The strain along [001] under uniaxial stress at which Mg3ZnO4 (P4/mmm) reaches a target volume per atom

At which strain along [001] under uniaxial stress does Mg3ZnO4 (P4/mmm) have a volume per atom of 9.32 Å³, within 0.01 Å³? We answer this question with rigid-ion Morse calculations in LAMMPS. Our runs are limited to the settings -3.6, -2.4, -1.2 and 0 %.

We start at 0 % and obtain 9.41 Å³. So far the result is too high. We know that stretching a crystal usually gives it more volume. This points to -2.4 %, which yields 9.31 Å³. This meets the target of 9.32 Å³ within the tolerance, and the search finishes after two runs. An interpolation between the runs gives about -2.16 % as the setting for exactly 9.32 Å³.